## Finding the biaxial strain in the (001) plane that gives ZnCdTeSe (Pm) the wanted mean nearest-neighbour distance

For ZnCdTeSe (Pm), we look for the biaxial strain in the (001) plane at which the mean nearest-neighbour distance comes to 2.536 Å, allowing 0.002 Å either way. We use PET-MAD-S 1.6+D3(BJ) in UPET 0.3.1 for each calculation. For this question, the runs are limited to -2, -1, 0, +1 and +2 %. Other settings cannot be computed here.

The calculation at 0 % comes first and gives 2.552 Å.

Our result is too high, so we need to move the setting. We know that stretching a crystal usually moves its atoms apart. That points us to -2 %, which gives 2.536 Å. This falls within the tolerance, so the search is finished.